Goal: find the share of Hf replaced by Nb that brings the density of states near the Fermi level of HfTe2 (CdI2 type) to 0.565 states/eV per atom, give or take 0.004 states/eV per atom. Method: r2SCAN, code: VASP. Before these calculations, all structures had been relaxed with r2SCAN+D3(BJ). The setup allows runs at 0, 33.3, 66.7 and 100 % and at nothing in between.

Starting point: 33.3 %, which gives 0.510 states/eV per atom.

We are below the target and do not yet know which way to move. So the next run is at 100 %, which gives 0.564 states/eV per atom. This is close enough to the target of 0.565 states/eV per atom, and the search stops after two runs.